Searching crystals that contain germanium for a target band gap

I looked for a crystal among 12 crystals that contain germanium with a band gap of 1.5 eV, give or take 0.2 eV. Each candidate was calculated in turn with B3LYP in VASP. Before these calculations, the structures had been relaxed with PBE.

I had the mean atomic mass for every candidate beforehand. Here it is:

| candidate | structure | mean atomic mass (u) |
|---|---|---|
| Ge2TeSe | R-3m | 88 |
| ZrGe2O6 | C222 | 37 |
| GeSnO3 | cubic perovskite | 48 |
| Si3Ge5 | P-43m | 56 |
| Ge5C3 | P-43m | 50 |
| Zn2GeSnO6 | R3 | 42 |
| Ge4SeS7 | R3m | 49 |
| Ge2N2O | Cmc2_1 | 38 |
| Sc2GeTe4 | Cccm | 96 |
| ZrHfSiGeO8 | Pmmm | 42 |
| MgSi2GeO6 | R3 | 25 |
| MgTi2GeO6 | R3 | 29 |

Among crystals that contain germanium, a higher mean atomic mass has mostly gone with a smaller band gap in earlier results, so I let that guide which candidate to try. First candidate: Zn2GeSnO6, with 3.2 eV. Too high. I moved to Si3Ge5, whose mean atomic mass is higher at 56 u, and got 1.3 eV. That is close enough to 1.5 eV, so the search ends with this crystal.